The aim is to find the biaxial strain in the (100) plane that brings the minimum direct gap of ZrHfS4 (P2/m) to 0.920 eV within 0.004 eV. We calculate this with PBE in Quantum ESPRESSO 7.5. We use crystal structures that were previously relaxed with PBE+D3(BJ). We compute this quantity only at -2, -1, 0, +1 and +2 %.

We start at 0 % and obtain 0.902 eV. This lies below the target, and one point cannot show how the value changes, so a second run follows at +1 %. It gives 0.918 eV. This result lies within the tolerance, and the search ends.